### Selecting among films that contain nitrogen by ionisation energy

Which of the 9 films that contain nitrogen has an ionisation energy of 3.54 eV? A result within 0.10 eV is accepted, and the ionisation energy is obtained for each candidate separately from revPBE calculations in SIESTA 5.4.2. Before the values were computed, the structures were relaxed with PBE. The following values of the band gap are available from earlier calculations.

```
candidate        crystal structure    film  band gap (eV)
GaN(10-10)                wurtzite  11.2 Å           1.58
YSc4N5(100)                   C2/m  18.8 Å           0.33
Sc2AlN3(001)                  Immm   9.2 Å           0.96
YSc2N3(010)                   Immm   9.4 Å           0.18
Al3GaPN3(11-20)               P3m1   8.3 Å           0.75
B2PN(11-20)                    R3m   5.8 Å           1.21
Ca3BN3(110)                 P4/mmm  12.6 Å           1.01
SiGeN2O(100)                  P2_1   4.8 Å           2.72
YScInN3(11-20)                P3m1   6.7 Å           0.98
```

The selection is guided by earlier results for films that contain nitrogen, in which a larger band gap mostly accompanies a higher ionisation energy.

B2PN(11-20) is calculated first. The result is 5.28 eV. A value above the target calls for a crystal with a smaller band gap. The choice falls on YSc2N3(010) (0.18 eV), which yields 2.89 eV. A straight line through the last two results puts the target at a band gap of about 0.46 eV. Of the remaining candidates, YSc4N5(100) comes nearest (0.33 eV), and it gives 3.29 eV. The value lies below the target. A candidate with a larger band gap is therefore needed, and Al3GaPN3(11-20), with 0.75 eV, is calculated, giving 4.39 eV. On the basis of the results obtained and the rule used to guide the search, the required crystal is expected to have a band gap between 0.33 eV and 0.75 eV. None of the candidates not yet calculated falls within this interval. The closest value found is that of YSc4N5(100), 3.29 eV, and the search is therefore ended after four runs.